Search among crystals that contain magnesium by Debye temperature

Among 8 crystals that contain magnesium, a crystal with a Debye temperature of 143.5 K within 10.0 K is sought. The Debye temperature is calculated for one candidate at a time, with SevenNet-0+D3(BJ) in SevenNet 0.13.0. Values of mean nearest-neighbour distance from earlier calculations are available for all candidates. They are given below.

| candidate | structure | mean nearest-neighbour distance (Å) |
|---|---|---|
| MgCdTe2 | R3m | 2.7815 |
| K2BaMgP2O8 | P-3m1 | 1.8363 |
| MgZnCd2Se4 | P3m1 | 2.5468 |
| MgCdSe2 | R3m | 2.5871 |
| Mg4ZnCdO6 | P2/m | 2.1210 |
| Mg5SeS4 | Imm2 | 2.4473 |
| MgCdS2 | R3m | 2.4630 |
| Mg4Zr2SiSnN8 | P1 | 1.9733 |

For crystals that contain magnesium, earlier results indicate that the Debye temperature is mostly lower where the mean nearest-neighbour distance is larger. Candidates are chosen accordingly. The Debye temperature of Mg5SeS4, taken first, comes out as 343.1 K. With the result too high, MgCdSe2 is calculated next, as its mean nearest-neighbour distance of 2.5871 Å is larger. The value obtained is 205.0 K. A larger mean nearest-neighbour distance is sought because the last value is too high. The candidate MgCdTe2 (2.7815 Å) is taken and gives 141.2 K. This is the crystal that was looked for. The search is concluded after three runs.